# Finding the strain along [111] under uniaxial stress at which PbSe (rock salt) reaches a target maximum zone-centre phonon frequency without LO shift

Finding the strain along [111] under uniaxial stress at which the maximum zone-centre phonon frequency without LO shift of PbSe (rock salt) is 57.1 cm⁻¹, within 0.7 cm⁻¹, took several PBEsol calculations in VASP, which I describe below. The settings open to us are -3.6, -2.4, -1.2 and 0 %, and no other values can be run.

The first setting was 0 %, with a result of 52.4 cm⁻¹. With the first run at the very end of the range and its value too low, there was just one direction left to go. -1.2 % came next and gave 57.5 cm⁻¹.

This run, at -1.2 %, gave 57.5 cm⁻¹, which is close enough to 57.1 cm⁻¹, and so two runs were enough. Exactly 57.1 cm⁻¹ would lie at about -1.11 %, going by an interpolation between the runs.